We look for the shear strain between [1-100] and [11-20] at which ZrTi2WN4 (P-3m1) has a mean nearest-neighbour distance of 2.1456 Å, within 0.0006 Å. All runs use PBEsol in VASP 6.6.1. Runs are possible only at 0, +2.25, +4.5 and +6.75 %.

Starting at 0 % gives 2.1528 Å. Since the first run, at an extreme setting, came out too high, settings on only one side are left. Next: +2.25 %, giving 2.1492 Å. A linear estimate from the last two runs puts the target near +4.5 %. We run at +4.5 %, the closest available setting, and get 2.1455 Å. This is close enough to the target, and the search ends after three runs.